Which of these 10 films with (11-20) faces reaches an ionisation energy of 5.489 eV, to within 0.090 eV? To find out, we run PBEsol calculations in VASP 6.6.1, one crystal after another.

The table below lists the band gap of each candidate, taken from earlier calculations.

| candidate | crystal structure | film | band gap (eV) |
|---|---|---|---|
| SrMg4PbC2O2(11-20) | – | 8 Å, Pb at the surface | 0.5 |
| Hf2SN2(11-20) | P6_3/mmc | 7.1 Å | 1.8 |
| AlB3N4(11-20) | P3m1 | 4.0 Å | 1.7 |
| Si2GeSn(11-20) | P3m1 | 4.1 Å, H-capped | 2.4 |
| GaBSbN(11-20) | R3m | 3.5 Å | 1.4 |
| GaInAsP(11-20) | R3m | 6.1 Å | 0.3 |
| Li2NbSbO6(11-20) | R-3 | 7.7 Å | 2.1 |
| BeO(11-20) | wurtzite | 6.7 Å | 5.9 |
| CdPbTeSe(11-20) | P3m1 | 6.9 Å | 1.6 |
| ZnHgSeS(11-20) | R3m | 4.0 Å | 1.8 |

Previous results for films with (11-20) faces show ionisation energy mostly increasing with band gap, so the candidates are chosen with that in mind. Our first calculation is for GaInAsP(11-20), with a result of 5.123 eV. The result is below the target. Next is GaBSbN(11-20), whose band gap is larger at 1.4 eV, and it comes out at 4.904 eV. The rule of thumb did not hold for GaBSbN(11-20), whose result moved away from the target. So band gap alone does not decide it. Since we fell short, the next choice is Si2GeSn(11-20), with a larger band gap of 2.4 eV. Its result is 5.463 eV. The result lies within the tolerance, which makes this crystal the answer.